Candidates are 12 crystals that contain lithium. Want band gap at 3.892 eV, within 0.200 eV. HSE06 in the unnamed code, one at a time. Crystal structures: relaxed with r2SCAN first. The values here were calculated on those.

Table of candidates with their known mean atomic mass:

```
candidate	structure	mean atomic mass (u)
LiGaTe2	P3m1	83.0
LiCSN	R3m	16.3
KLiNb2O6	R3m	32.8
Li3TaO4	Pmn2_1	33.2
Rb2LiSbI6	Fm-3m	106.1
Li3PS4	I-42m	22.5
LiGaS2	I-42d	35.2
NaLi2TaSe3S	Cm	60.8
LiSnP	P4/nmm	52.2
LiYS2	I-42d	40.0
Li4Nb3Mn3Te2O16	Cm	35.1
LiGa2CuTe4	I-42m	90.0
```

Earlier results on crystals that contain lithium: as the mean atomic mass rises, the band gap mostly falls. A higher mean atomic mass usually means a smaller band gap. This guides which candidate to try.

Run 1 is LiGa2CuTe4. Its band gap comes out at 1.005 eV. Under target, so lower mean atomic mass next. Candidate LiSnP, mean atomic mass 52.2 u. Result: 0.000 eV. Wrong direction with LiSnP, despite its mean atomic mass. Keep searching. Under target, so lower mean atomic mass next. Candidate Li3PS4, mean atomic mass 22.5 u. Result: 4.031 eV. This crystal is the one we wanted. Search done after three runs.